**On the pressure required for a given density of ThB12 (Fm-3m)**

Calculations with PBEsol, performed in the unnamed plane-wave code, are used to determine the pressure at which ThB12 (Fm-3m) attains a density of 5.560 g/cm³, to within 0.010 g/cm³. The set of settings at which calculations were possible is limited to 0, 2.5, 5 and 10 GPa.

The starting point is 10 GPa, for which the calculation returns 5.783 g/cm³.

At this stage the result is too high. It is known that pressure raises the density, and the search therefore moves to 5 GPa. This setting gives 5.675 g/cm³.

A linear estimate from the last two runs places the target near −0.3 GPa. The closest setting that can be used is 0 GPa, and there the value is 5.561 g/cm³.

The result is therefore within the tolerance, and the search concludes.

For reference, the table below lists every run discussed so far, arranged in the order of execution.

```
pressure (GPa)  density (g/cm³)
10                        5.783
5                         5.675
0                         5.561
```